Goal: one of 13 films that contain oxygen with an ionisation energy of 3.71 eV, within 0.10 eV. Candidates are calculated singly with PBEsol in Quantum ESPRESSO.

The mean nearest-neighbour distance of each candidate is known from earlier calculations and is listed below.

| candidate | crystal structure | film | mean nearest-neighbour distance (Å) |
|---|---|---|---|
| CO2(100) | P4_12_12 | 6.0 Å | 1.285 |
| VSnO4(100) | Cmmm | 13.0 Å | 1.900 |
| MgO(10-10) | wurtzite | 11.4 Å | 1.935 |
| AlInCu2O4(11-20) | P-3m1 | 7.7 Å | 1.871 |
| CsCuO(100) | Cmcm | 11.8 Å | 2.182 |
| Ba2HfO4(001) | I4/mmm | 6.7 Å | 2.301 |
| AlGaO3(100) | C2/m | 17.5 Å | 1.847 |
| ZnSn2O3(100) | C2/m | 4.4 Å | 2.015 |
| MgTiO3(0001) | R-3 | 18.5 Å | 1.894 |
| YCrO3(001) | Pnma | 10.4 Å | 1.996 |
| SrCaTi2O6(100) | I-42m | 10.8 Å | 1.974 |
| TaNO(100) | P2_1/c | 4.9 Å | 1.954 |
| VCrO4(110) | Cmcm | 4.6 Å | 1.806 |

In earlier results for films that contain oxygen, the ionisation energy mostly went down when the mean nearest-neighbour distance went up. This guides the search.

1. For VSnO4(100), the first candidate, the ionisation energy comes out as 6.54 eV.
2. The result is above the target. Next is Ba2HfO4(001), with a larger mean nearest-neighbour distance of 2.301 Å, which gives 3.76 eV.

This is the crystal I was looking for, so the search ends here.